Candidates among crystals that contain germanium for a required electron–phonon coupling constant

To find which of 11 crystals that contain germanium has an electron–phonon coupling constant of 0.45 within 0.01, calculations with r2SCAN in the unnamed plane-wave code were carried out candidate by candidate. The following table gives the Drude plasma energy of the candidates, taken from earlier calculations.

\begin{tabular}{lrr}
\hline
candidate & structure & Drude plasma energy (eV) \\
\hline
NiPdGe & P4/nmm & 3.40 \\
WMoGeC & P3m1 & 4.03 \\
NbWSi2Ge2 & Cmmm & 4.25 \\
TaNbGe & P3m1 & 4.50 \\
BaAuSi2Ge & I4mm & 4.95 \\
SrCuAuGe2 & I-4m2 & 5.69 \\
ZrTaV2Ge2 & P4mm & 3.43 \\
Mo2GeC & P-6m2 & 4.09 \\
TaWSi2Ge2 & Cmmm & 4.46 \\
SrCuPdGe2 & I-4m2 & 5.50 \\
TiNbSi2Ge2 & F222 & 4.22 \\
\hline
\end{tabular}

Earlier results for crystals that contain germanium show that those with a higher Drude plasma energy mostly have a larger electron–phonon coupling constant. This relation was used to guide the choice of candidates.

A value of 0.23 was obtained for the first candidate, TaWSi2Ge2.

As the value fell short of the target, SrCuPdGe2, whose Drude plasma energy is higher at 5.50 eV, was calculated next and gave 0.64.

A straight line through the last two results places the target at a Drude plasma energy of about 5.02 eV. Of the remaining candidates, BaAuSi2Ge comes nearest (4.95 eV), and it gave 0.45.

Since the result corresponds to the target of 0.45, this crystal was taken as the one sought.